**Biaxial strain in the (100) plane and the minimum direct gap of Li2FeO3 (Cmc2_1): locating a target value**

Find the biaxial strain in the (100) plane for which the minimum direct gap of Li2FeO3 (Cmc2_1) equals 0.325 eV, within 0.007 eV. The calculations use PBEsol and run in VASP 6.6.1. Only the following settings can be computed: -1, 0, +1 and +2 %.

The first setting is 0 %. The value there is 0.278 eV. The value is below the target. We do not yet know the direction. A second run at +2 % gives 0.368 eV. The last two runs define a straight line. On it, the target lies at roughly +1.0 %. The closest setting we can use is +1 %, which gives 0.324 eV. This is within the tolerance, so the search ends.